We searched 15 crystals that contain sodium for a crystal whose refractive index equals 1.699 to within 0.030, calculating one candidate at a time with PBEsol in VASP. Values of the minimum direct gap from earlier calculations are given for all candidates in the table that follows.

```
candidate     structure  minimum direct gap (eV)
Na2GaH4ClO4      P4/nmm                    4.124
NaPTeH2O3            Cm                    2.868
Cs2NaYCl6         Fm-3m                    5.044
NaZn2TlF6          Pmm2                    4.289
NaYbS2             R-3m                    3.115
NaHS             Pmc2_1                    3.034
BaNaHfNbO6        F-43m                    2.444
NaTaN2             R-3m                    1.853
Na2TaNbO6           R-3                    2.321
Na2BH4ClO4       P4/nmm                    4.638
Na3PS4            I-43m                    2.140
Rb2NaTi2AgO6         C2                    2.352
Cs2NaScBr6        Fm-3m                    3.161
NaAgBr2            R-3m                    2.103
NaLiAl2O4        C222_1                    4.055
```

Candidates were selected using the trend found earlier for crystals that contain sodium: a larger minimum direct gap mostly came with a lower refractive index.

1. Starting with NaTaN2, we obtained 2.999.
2. The result was too high, so a crystal with a larger minimum direct gap was chosen next: Cs2NaYCl6, with a minimum direct gap of 5.044 eV. It gave 1.688.

This crystal met the requirement, and the search ended after two runs.